## Searching gallium vacancies for a crystal with a chosen defect formation energy

Calculations with PET-OMat-S+D3(BJ) in UPET 0.3.1, one candidate at a time, are used to find which of 13 gallium vacancies has a defect formation energy of 4.30 eV, allowing 0.20 eV. Earlier calculations already provide the maximum shift of a host atom of each candidate, listed in the table below.

| candidate | crystal structure | defect | max. shift of a host atom (Å) |
|---|---|---|---|
| Ga2TeSe | P3m1 | Ga vacancy (site 1 of 8), cell of 47 atoms | 0.449 |
| Ga3AlN4 | Cm | Ga vacancy (site 3 of 6), cell of 31 atoms | 0.194 |
| GaAlAs2 | Cm | Ga vacancy (site 2 of 3), cell of 35 atoms | 0.301 |
| Al2GaAs3 | P3m1 | Ga vacancy, +1% biaxial strain in the (0001) plane, cell of 53 atoms | 0.345 |
| GaAl3N4 | P-43m | Ga vacancy, cell of 31 atoms | 0.131 |
| Ga2CdO4 | spinel | Ga vacancy, cell of 27 atoms | 0.285 |
| Ga2In3As2P3 | R3m | Ga vacancy (next to 3 As and 1 P), cell of 29 atoms | 0.259 |
| Ga3InSe4 | P3m1 | Ga vacancy (site 1 of 3), −1% biaxial strain in the (0001) plane, cell of 31 atoms | 0.869 |
| Ga4SeS3 | P3m1 | Ga vacancy (site 3 of 4), cell of 31 atoms | 0.633 |
| Ga3InTeSe3 | P3m1 | Ga vacancy (next to 1 Ga and 3 Se), −0.75% biaxial strain in the (0001) plane, cell of 31 atoms | 2.292 |
| GaP | zinc blende | Ga vacancy, cell of 31 atoms | 0.240 |
| AlGa2In2P5 | R3m | Ga vacancy (site 1 of 2), cell of 29 atoms | 0.632 |
| GaIn3Te2Se2 | P3m1 | Ga vacancy, cell of 31 atoms | 1.056 |

The choice is guided by a trend seen in earlier results for gallium vacancies: those with a larger maximum shift of a host atom mostly have a lower defect formation energy.

The first candidate is the Ga vacancy in GaAlAs2, and its defect formation energy comes out at 3.34 eV. Being too low, the result points towards a smaller maximum shift of a host atom, so the Ga vacancy in GaAl3N4 is tried next. Its maximum shift of a host atom is 0.131 Å, and it yields 7.86 eV. A linear estimate places the target at a maximum shift of a host atom of around 0.265 Å, so the next candidate is the Ga vacancy in Ga2In3As2P3, whose maximum shift of a host atom is 0.259 Å. It gives 3.51 eV. The value lies below the target. A smaller maximum shift of a host atom is needed, and the Ga vacancy in Ga3AlN4, with 0.194 Å, gives 7.60 eV. That is too high, so the next candidate should have a larger maximum shift of a host atom: the Ga vacancy in GaP, with 0.240 Å. It gives 4.38 eV. At 4.38 eV, the Ga vacancy in GaP hits the target, and it took five runs to find it.